At which biaxial strain in the (100) plane does the mean nearest-neighbour distance of HfTi3O8 (Cm) come to 1.8727 Å, within 0.0005 Å? We answered this with MACE-MPA-0+D3(BJ) calculations in MACE. Only -1.5, -1, -0.5 and 0 % are available as settings for the runs.

A first calculation at 0 % yields 1.8819 Å. The current result is too high. Because stretching a crystal usually moves its atoms apart, the search moved to -0.5 %, which gave 1.8788 Å. The linear estimate is -1.48 %. The nearest setting we can use is -1.5 %. It gives 1.8728 Å. This lies within the tolerance, which ends the search after three runs.